We search among 9 crystals of space group P2_1/c that contain phosphorus for one with a lattice parameter c of 5.5940 Å within 0.0900 Å, computing one candidate after the other with r2SCAN in the unnamed code. For each candidate, the mean atomic mass is already known:

```
candidate	mean atomic mass (u)
RhP2	55
RuPSe	70
ZnP4	38
CdP4	47
CuP2	42
MgInPO5	31
MgAlPO5	20
CoP2	40
HgP4	65
```

We let earlier results guide the choice: for crystals of space group P2_1/c that contain phosphorus, the lattice parameter c is mostly larger where the mean atomic mass is higher.

The search begins with MgAlPO5 and obtains 5.4540 Å.

That is too low, so we take a crystal with a higher mean atomic mass: MgInPO5, with 31 u. It gives 5.5114 Å.

With this the target 5.5940 Å is reached, and this crystal is our answer. The search uses two runs.